**The pressure that gives CoSn (P6/mmm) a chosen product of resistivity and mean free path**

For CoSn (P6/mmm), the product of resistivity and mean free path depends on pressure. The aim is a value of 13.10 ×10⁻¹⁶ Ω m², within 0.06 ×10⁻¹⁶ Ω m². The calculations are done with PBEsol in the unnamed plane-wave code. The settings at which a calculation may be performed are restricted to 0, 5, 10 and 20 GPa.

The first run is at 0 GPa. It gives 14.43 ×10⁻¹⁶ Ω m². The first run used a setting at one end of the range. Its result was too high. Only settings on one side remain. The next run uses 10 GPa. It gives 13.66 ×10⁻¹⁶ Ω m². The last two runs give a straight line. That line hits the target at roughly 17.3 GPa. So the next run is at 20 GPa. It yields 13.13 ×10⁻¹⁶ Ω m². The value is close enough to the target. No further runs are needed.

Below is a summary of all runs. They follow the order in which they were carried out.

```
pressure (GPa)  resistivity × mean free path (×10⁻¹⁶ Ω m²)
0                                                    14.43
10                                                   13.66
20                                                   13.13
```